Which of the crystals that contain sulfur has the wanted minimum direct gap

Among 10 crystals that contain sulfur, we look for one with a minimum direct gap of 4.54 eV, within 0.10 eV. The minimum direct gap is calculated for one candidate at a time with evGW@r2SCAN in VASP. These calculations start from structures that had already been relaxed, using r2SCAN rather than the method applied here. The mean atomic mass of every candidate is already known and is listed in the table below.

```
candidate	structure	mean atomic mass (u)
MgS	P6_3mc	28
CdS	P6_3mc	72
MgCdSeS	Pmm2	62
AlCuS2	P6_3/mmc	39
Ag3AsS4	I-42m	66
PtSnS4	P-4m2	74
CdHgSeS	Pmm2	106
ZnCdSeS	Pmm2	72
MgZnS2	R3m	38
Mg2GeSnS6	R3	43
```

In earlier results for crystals that contain sulfur, the mean atomic mass and the minimum direct gap have mostly moved in opposite directions, so that a higher mean atomic mass meant a smaller minimum direct gap. The search follows this trend.

We start with CdS. Its minimum direct gap is 2.33 eV. Too low, so we move to a lower mean atomic mass. The choice is MgZnS2, whose mean atomic mass is 38 u, and its result is 4.53 eV. The target of 4.54 eV has now been reached closely enough, and this crystal ends the search after two runs.